We want the pressure at which TiPtS4 (P2/m) has a lattice parameter a of 5.190 Å, give or take 0.010 Å. To find it we run PBE+D3(BJ) calculations with GPAW 26.7.0. What we have to work with is a fixed set of settings, namely 0, 1.5, 3 and 4.5 GPa.

The first run is at 0 GPa, and it comes out at 5.420 Å. The value so far is too high, and since pressure usually shortens the lattice parameters, the next setting to try is 1.5 GPa, which gives 5.297 Å. A straight line through the last two runs reaches the target at about 2.8 GPa. The nearest setting we can use is 3 GPa, and it gives 5.197 Å. That is close enough, and with three runs made the search is finished.